The uniaxial stress of TiVCN (P4/mmm) depends on the strain along [001] under uniaxial stress. Target: -15.6 GPa, tolerance 1.0 GPa. Each run is an LDA calculation in CP2K 2026.2. We can run at -2, -1, +1 and +2 % and at no other setting.

We begin at +1 % and get 6.4 GPa. It is known that more stretching needs more tensile stress. The value is too high, so -1 % is the next setting. It gives -7.1 GPa. A straight line through the last two runs reaches the target at about -2.3 %. The nearest available setting is -2 %. It gives -15.1 GPa. The result is close enough to -15.6 GPa. The search ends here, after three runs.

Run log, in chronological order:

| strain (%) | uniaxial stress (GPa) |
|---|---|
| 1 | 6.4 |
| -1 | -7.1 |
| -2 | -15.1 |